I look among 15 crystals of three elements for one with an elastic constant C11 of 197.83 GPa, to within 20.00 GPa. Each candidate is calculated in turn with PBE in the unnamed plane-wave code.

From earlier calculations I already have the mean nearest-neighbour distance of each candidate:

```
candidate         structure  mean nearest-neighbour distance (Å)
Sc2GaN3                P3m1                               2.0358
ZrTeO                 P2_13                               2.4043
SrNbO3     cubic perovskite                               2.1993
TiCo2Hg             Heusler                               2.6240
Mg3SnO                Pm-3m                               2.3778
Zr2CN                P4/mmm                               2.3239
ZrTa2N3               P-62m                               2.1561
Ni3HgO4               Pm-3n                               2.0131
TiNiSi         half-Heusler                               2.4151
Sc2AlN3                  R3                               1.9981
Rb2ClF               P4/mbm                               2.9254
CdZnS2                 P3m1                               2.4108
Al2MoO6            P4_2/mnm                               1.9004
NiRhPb4                I422                               2.9186
Na3CuCl4              P-43m                               2.4964
```

My choice follows earlier results for crystals of three elements, in which a larger mean nearest-neighbour distance mostly came with a lower elastic constant C11. I start with Al2MoO6: 286.96 GPa. That is above the target. I move to a larger mean nearest-neighbour distance and take ZrTa2N3 (2.1561 Å), which gives 483.92 GPa. Against the rule of thumb, ZrTa2N3 takes me further from the target. The mean nearest-neighbour distance alone does not decide it, and I go on. Since the value is too high, I pick Rb2ClF, whose mean nearest-neighbour distance is larger at 2.9254 Å. Result: 30.87 GPa. Drawing a straight line through the last two points, I expect the target near a mean nearest-neighbour distance of 2.6419 Å. I take TiCo2Hg (2.6240 Å) and get 208.15 GPa. This is the crystal sought. Search finished after four runs.